Among 10 crystals of four elements, one with a band gap of 0.54 eV, within 0.07 eV, is sought. Each candidate gets a separate HSE06@PBE calculation in GPAW 26.7.0. The geometries used here were relaxed with r2SCAN+rVV10 in an earlier step. The candidates and their known mean atomic masses:

| candidate | structure | mean atomic mass (u) |
|---|---|---|
| Mo4Te4Se3S | Cm | 96.9 |
| GeSnTeS | R3m | 87.8 |
| Ge4TeSeS2 | Pm | 70.2 |
| TaSn2SbO6 | Pmm2 | 63.6 |
| GeSnSeS | P2_1/m | 75.6 |
| SnPHO3 | Cc | 33.1 |
| ZnGeSn2O4 | Pm | 54.9 |
| GeSb2Te3Se | Pm | 111.1 |
| GeBi3SbSe7 | P3m1 | 114.5 |
| MgZrGe2O5 | P3m1 | 37.9 |

Among crystals of four elements, earlier results link a higher mean atomic mass to a smaller band gap in most cases. The search uses this. The first candidate is SnPHO3, with a band gap of 4.33 eV. Above the target. Next is GeSb2Te3Se, whose mean atomic mass is higher at 111.1 u, giving 0.51 eV. This crystal fits the target, and no further candidates are needed.